At which biaxial strain in the (001) plane does the in-plane stress of VWO5 (Pmn2_1) reach -2.931 GPa, within 0.700 GPa? Calculations with PBEsol in VASP 6.6.1 answer this. We are restricted to runs at -2.4, -1.2, +1.2 and +2.4 %.

A first run is made at -2.4 %, and it gives -7.703 GPa.
The value so far is too low. Since more stretching needs more tensile stress, the next setting to try is +1.2 %, which gives 3.312 GPa.
A straight line through the last two runs reaches the target at about -0.8 %. The nearest available setting is -1.2 %, which gives -3.337 GPa.
Since this value lies within the tolerance, no further run is needed.